Finding a chosen volume per atom among crystals of space group R-3m that contain sulfur

Here the question is which of 12 crystals of space group R-3m that contain sulfur gives a volume per atom of 19.5 Å³. A deviation of 0.3 Å³ is allowed. The volume per atom is calculated candidate by candidate, using LDA in VASP.

No calculation is needed for the mean atomic mass. It is known for every candidate, as listed.

| candidate | mean atomic mass (u) |
|---|---|
| NaErS2 | 63.6 |
| NaGdS2 | 61.1 |
| CdHgS2 | 94.3 |
| Ge2SeS3 | 53.4 |
| S | 32.1 |
| NaTlS2 | 72.9 |
| NaTiS2 | 33.7 |
| TaVS2 | 74.0 |
| Sn2SeS | 87.1 |
| SiGe3S8 | 41.9 |
| SiSn3S8 | 53.4 |
| SiPb3S8 | 75.5 |

Earlier results for crystals of space group R-3m that contain sulfur show a trend. Those with a higher mean atomic mass mostly have a larger volume per atom. This guides the choice.

1. Start with S. The calculation gives 16.2 Å³.
2. The result is below the target. A crystal with a higher mean atomic mass is needed. Ge2SeS3 has a mean atomic mass of 53.4 u, and it gives 19.4 Å³.

The value lies within the tolerance. The crystal we wanted has been found.